## Which biaxial strain in the (001) plane gives PdPtSi2 (Pmn2_1) the in-plane stress we want?

At which biaxial strain in the (001) plane does the in-plane stress of PdPtSi2 (Pmn2_1) reach 4.1 GPa, within 0.4 GPa? We answer this with LDA calculations in VASP. You can only run the calculation at the following settings: -1.6, -0.8, +0.8 and +1.6 %.

The first run, at -1.6 %, gives -4.6 GPa. At this point the result is too low, and more stretching needs more tensile stress. The search therefore continues with +0.8 %, which yields 2.1 GPa. A straight line through the last two runs reaches the target at about +1.52 %. The nearest available setting is +1.6 %, which gives 4.2 GPa. We are within the tolerance now, so the search stops here after three runs.